Calculations with PBE+D3(BJ) in ABINIT 10.8.3 are used to determine the strain along [010] under uniaxial stress at which AlInS3 (Cm) attains a maximum zone-centre phonon frequency without LO shift of 416 cm⁻¹, to within 1 cm⁻¹. Runs are possible at no settings other than -3, -2, -1 and 0 %, so the question can be answered only to within the spacing of this set.

The first run, at 0 %, gives 423 cm⁻¹.

The search began at an end of the available settings, where the result proved too high. With every remaining option on the opposite side, the natural next step was -2 %, and it produced 411 cm⁻¹.

Taking the last two results as lying on a straight line gives an estimate of about -1.2 % for the target. The closest setting available is -1 %, where the calculation gives 416 cm⁻¹.

That is close enough to 416 cm⁻¹, so no further run is needed.